What share of Bi replaced by Y gives Bi2SeO2 (I4/mmm) the density we are after

To find the share of Bi replaced by Y at which Bi2SeO2 (I4/mmm) has a density of 7.8 g/cm³ (within 0.2 g/cm³), I did a series of SG4 runs with VASP. I should mention that I'm limited to 0, 25, 50, 75 and 100 %, and runs at any other setting aren't possible.

The first run, at 0 %, gave 9.7 g/cm³. The first run used a setting at one end of the range, and its result was too high. That leaves only the settings on one side, so I tried 50 % next, which gave 7.8 g/cm³. That falls within the tolerance, so no further runs were needed.